At which thickness of a film with (110) faces does the work function of Cu (fcc) come to 4.462 eV, within 0.002 eV? Runs with PBEsol in GPAW were made to find out. The set of settings was fixed in advance at 3.8, 8.8, 13.9 and 18.9 Å, so runs could be made at these values only.

The search began at 3.8 Å, which gave 4.600 eV. With the first run already at the end of the available settings and its result too high, only one side was left to search. The run at 8.8 Å followed and gave 4.463 eV. This was within the tolerance, and the search ended after two runs.